Tuning Al3NiPt (P3m1) to a chosen density of states near the Fermi level by varying the share of Ni replaced by Ti

Using GPAW 26.7.0 with WC, we search for the share of Ni replaced by Ti at which Al3NiPt (P3m1) has a density of states near the Fermi level of 0.366 states/eV per atom, to within 0.040 states/eV per atom. The geometries used here come from an earlier relaxation with r2SCAN. Runs can be done at 0, 33.3, 66.7 and 100 %, but not at any setting in between or beyond.

The search begins at 66.7 %, with a result of 0.519 states/eV per atom. The value is above the target, but one run alone cannot tell us which way to move. A second run at 0 % gives 0.238 states/eV per atom.

Drawing a straight line through the last two points puts the target near 30 %, so we run at 33.3 %, the closest setting available, and get 0.440 states/eV per atom. The target of 0.366 states/eV per atom sits between the results of two neighbouring settings, 0 % and 33.3 %, but neither result is close enough. 33.3 % is the nearer of the two, with 0.440 states/eV per atom. Joining the two results with a straight line gives an estimate of about 21 %.

All runs from this study are collected in the following table, from first to last.

```
share replaced (%)  DOS within 0.4 eV of the Fermi level (states/eV per atom)
66.7                                                                    0.519
0                                                                       0.238
33.3                                                                    0.440
```